Finding the biaxial strain in the (010) plane that gives Ni2PtRuGe4 (Pm) a target density of states near the Fermi level

For Ni2PtRuGe4 (Pm), the density of states near the Fermi level should come to 0.300 states/eV per atom, within 0.005 states/eV per atom. Calculations with PBEsol in SIESTA 5.4.2 determine the biaxial strain in the (010) plane needed. A relaxation with LDA preceded these calculations and fixed the structures. Calculations are available only at the following settings: -0.75, 0, +0.75 and +1.5 %.

We start at 0 % and obtain 0.350 states/eV per atom. Since the result is too high and one run cannot tell the direction, a second run follows at +0.75 %. It gives 0.319 states/eV per atom.

The linear estimate from the last two runs is about +1.21 %. We take +1.5 %, the nearest setting available, and obtain 0.299 states/eV per atom. The search is complete, since the result now meets the target of 0.300 states/eV per atom within the tolerance. It used three runs.

The following table summarises each of these runs in the order in which they were made.

```
strain (%)  DOS within 0.2 eV of the Fermi level (states/eV per atom)
0                                                               0.350
0.75                                                            0.319
1.5                                                             0.299
```